In this exercise we look for the biaxial strain in the (100) plane at which Pt7IrSi8 (Pm) has a density of 11.726 g/cm³, within 0.040 g/cm³. The calculations are done with PBE in VASP. The setting cannot be varied freely here, because results can be obtained at -3, -1.5, 0, +1.5 and +3 % and at no other values.

At 0 %, the starting point, the result is 12.157 g/cm³.

So far the value is too high. Since stretching a crystal usually lowers its density, the next setting should lie on the side that corrects this, and we therefore try +3 %, which gives 11.740 g/cm³. This is within the tolerance of the target, so the search ends here.